To see where the mean nearest-neighbour distance of GaAlN2 (P-4m2) comes to 1.9531 Å within 0.0010 Å, I varied the biaxial strain in the (001) plane and calculated each case with vdW-DF in SIESTA 5.4.2. Of all the settings, only -2, -1, 0, +1 and +2 % are open to me for runs.

At 0 %, the first result was 1.9395 Å.

The value so far was too low. Since stretching a crystal usually moves its atoms apart, I knew which side to go to, and the next run at +1 % gave 1.9461 Å.

From a linear estimate based on the last two results, the target should lie near +2.1 %. I ran the closest available setting, +2 %, and got 1.9525 Å.

This meets the target of 1.9531 Å within the tolerance, and I ended the search after three runs.